### The density of Ca2LiOsO6 (Fm-3m) as a function of pressure: locating a target value

The aim here is to find the pressure at which the density of Ca2LiOsO6 (Fm-3m) comes to 5.90 g/cm³, within 0.03 g/cm³. Each step is a PET-OMAD-S calculation run in UPET. Calculations are available only at 0, 3, 6 and 12 GPa, so the answer has to be one of these settings.

We begin at 0 GPa and obtain 5.64 g/cm³.

At present the result is too low. We know that pressure raises the density, and this points towards 3 GPa. That setting gives 5.78 g/cm³.

A straight line through the last two runs reaches the target at about 5.6 GPa. The nearest available setting is 6 GPa, which gives 5.92 g/cm³.

That is close enough to 5.90 g/cm³, and the search stops after three runs.